The volume per atom of MoC (WC type) as a function of pressure

The aim is the pressure that brings the volume per atom of MoC (WC type) to 10.15 Å³ within 0.02 Å³. The calculations use CHGNet 0.3.0 in the chgnet package. Calculations are available only at 0, 5, 10, 15 and 20 GPa.

The calculation at 0 GPa, the starting point, gives 10.45 Å³. It is known that pressure lowers the volume per atom. As the result was too high, the search moved to 5 GPa and obtained 10.35 Å³. A straight line through the two most recent points meets the target near 15.0 GPa. The run at 15 GPa, the nearest possible setting, yields 10.07 Å³. A straight line through the last two runs reaches the target at about 12.1 GPa. The nearest available setting, 10 GPa, gives 10.16 Å³. With this, the search for 10.15 Å³ is complete after four runs.